**Selecting from crystals that contain tantalum by formation energy**

We search 14 crystals that contain tantalum for one with a formation energy of −0.596 eV/atom (to within 0.100 eV/atom), calculating candidates one by one with PBE in VASP 6.6.1.

The table below lists the mean nearest-neighbour distance for every candidate, taken from earlier calculations.

```json
[
  {"candidate": "TaNO", "structure": "P2_1/c", "mean nearest-neighbour distance (Å)": 2.036},
  {"candidate": "LuYTa2O8", "structure": "P2", "mean nearest-neighbour distance (Å)": 1.986},
  {"candidate": "TiTa", "structure": "WC type", "mean nearest-neighbour distance (Å)": 2.927},
  {"candidate": "TaV5N6", "structure": "P-6m2", "mean nearest-neighbour distance (Å)": 2.089},
  {"candidate": "Sr2Ta2O7", "structure": "Fd-3m", "mean nearest-neighbour distance (Å)": 2.096},
  {"candidate": "ZrTa2C3", "structure": "C2/m", "mean nearest-neighbour distance (Å)": 2.252},
  {"candidate": "Ba2TaNbO6", "structure": "P4/mmm", "mean nearest-neighbour distance (Å)": 2.216},
  {"candidate": "ZrHfTaN3", "structure": "P3m1", "mean nearest-neighbour distance (Å)": 2.239},
  {"candidate": "TiTaSi2", "structure": "Immm", "mean nearest-neighbour distance (Å)": 2.580},
  {"candidate": "TaReMo2P4", "structure": "Pmm2", "mean nearest-neighbour distance (Å)": 2.466},
  {"candidate": "Lu3TaO7", "structure": "Cmmm", "mean nearest-neighbour distance (Å)": 2.078},
  {"candidate": "TaNb3Mo2C3", "structure": "P3m1", "mean nearest-neighbour distance (Å)": 2.161},
  {"candidate": "La2TaNbN4", "structure": "P-6m2", "mean nearest-neighbour distance (Å)": 2.320},
  {"candidate": "TaNbMnMo3", "structure": "R3m", "mean nearest-neighbour distance (Å)": 2.730}
]
```

Since earlier results for crystals that contain tantalum mostly pair a larger mean nearest-neighbour distance with a higher formation energy, we choose candidates accordingly.

Our first calculation, for ZrHfTaN3, yields −1.464 eV/atom. The result is below the target. Next is TaReMo2P4, with a larger mean nearest-neighbour distance of 2.466 Å, giving −0.606 eV/atom. This is the crystal we were after, which completes the search.